## Determination of the biaxial strain in the (0001) plane that gives Al3InO6 (R3) a specified maximum zone-centre phonon frequency without LO shift

Calculations with PBEsol in VASP are used to find the biaxial strain in the (0001) plane that brings the maximum zone-centre phonon frequency without LO shift of Al3InO6 (R3) to 719 cm⁻¹ within 3 cm⁻¹. Calculations are available only at the following settings: -2, -1, 0, +1 and +2 %.

The starting point is 0 %. The result there is 702 cm⁻¹. The result lies below the target. To establish the direction, a second run is carried out at −2 %, which yields 733 cm⁻¹. From a straight line through the previous two points, the target should be reached at roughly −1.1 %. The next run, at −1 %, gives 717 cm⁻¹. The result is close enough to the target, and the search stops after three runs.